We run SIESTA 5.4.2 with optB88-vdW at several values of the biaxial strain in the (100) plane until the volume per atom of Mg2VGaP4 (I-4) lies within 0.020 Å³ of 22.560 Å³. The setup permits runs at -1, 0, +1 and +2 %. No intermediate or further settings enter the calculation.

The first run, at 0 %, gives 22.731 Å³. The current value is too high. Since stretching a crystal usually gives it more volume, the search moves to -1 %, which gives 22.565 Å³. The value falls within the tolerance. We stop the search.